Target lattice parameter c of Al3Ni9C (P4/mmm): search over the pressure

This search seeks the pressure for which the lattice parameter c of Al3Ni9C (P4/mmm) equals 10.303 Å within 0.010 Å. All runs are MACE-MPA-0 calculations in MACE 0.3.16. Only the settings 0, 3, 6 and 9 GPa are available for calculation.

Starting at 0 GPa, the result is 10.545 Å.

The last result was too high. The relevant physical fact is that pressure usually shortens the lattice parameters. Accordingly, 6 GPa was chosen next. This run gave 10.377 Å.

The last two runs, joined by a straight line, point to about 8.6 GPa. The closest available setting, 9 GPa, gives 10.309 Å.

The deviation from 10.303 Å is within the tolerance. In total, the search took three runs.